At what pressure does Y2AlBN4 (Cm) arrive at a change in volume per atom of -2.57 %, give or take 0.30 %? The search below answers this with PBE calculations in VASP 6.6.1. Runs are available at 2.5, 5, 7.5 and 10 GPa and at no other settings.

Starting at 10 GPa, the calculation returns -8.47 %. Since the opening run was already at an extreme setting and fell short, the search could only move in one direction from there. It turned next to 5 GPa, which yields -4.86 %. On a linear estimate, the target lies at about 1.8 GPa. The nearest setting that can be used is 2.5 GPa, and it gives -2.68 %. That is within the tolerance, so the search ends there, after three runs.